Which of 15 crystals of space group R3m has a band gap of 0.82 eV, within 0.07 eV? The band gap is calculated with r2SCAN+D3(BJ) in VASP 6.6.1, one candidate at a time. Geometries: taken from a prior relaxation with r2SCAN.

The mean atomic mass of each candidate is already known:

```
candidate   mean atomic mass (u)
In2SbP                        96
InGaZnO4                      45
Hg2TeS                       140
Al3GaSb4                      80
InBSb2                        92
Al7Sb2P5                      42
InBBi2                       136
InBAs2                        69
MgZnO2                        30
Zn2Cd2SeS3                    66
ZnHgSeS                       94
Al2SbP                        52
Zn2TeS                        73
InBP2                         47
Cd2TeS                        96
```

For crystals of space group R3m, a higher mean atomic mass has mostly gone with a smaller band gap in earlier results. This guides the choice here.

The first crystal calculated is In2SbP, giving 0.00 eV. Since the last result is too low, tried Al2SbP (a lower mean atomic mass, 52 u) and got 0.82 eV. This is the crystal sought (target 0.82 eV). Search stopped after two runs.